At which thickness of a film with (11-20) faces does the mean nearest-neighbour distance of WP (WC type) come to 2.416 Å, within 0.001 Å? This is answered with calculations in UPET 0.3.1, using PET-OMAD-S. The available settings are limited to 6.4, 8, 9.6 and 11.3 Å.

We begin with a run at 6.4 Å. This gives 2.413 Å. The first run was made at a setting at one end of the range, and its value was too low, so only settings on one side remain. The next run therefore uses 9.6 Å, which gives 2.419 Å. One result is above the target and one below, at 6.4 Å and 9.6 Å. The next run uses 8 Å, a setting between them. The result is 2.416 Å. The result lies within the tolerance. The search took three runs in total.